Target: a density of 9.76 g/cm³ for CoNiPt2Si4 (Pm), to within 0.01 g/cm³, by varying the pressure. Calculations were done with r2SCAN in VASP. The settings open to us are limited to 0, 1.5, 3 and 6 GPa.

At 0 GPa the result is 9.63 g/cm³.

So far the result is too low, and pressure raises the density. That points to 3 GPa, which gives 9.77 g/cm³.

Close enough to 9.76 g/cm³, so the search is complete.

An interpolation puts exactly 9.76 g/cm³ at about 2.79 GPa.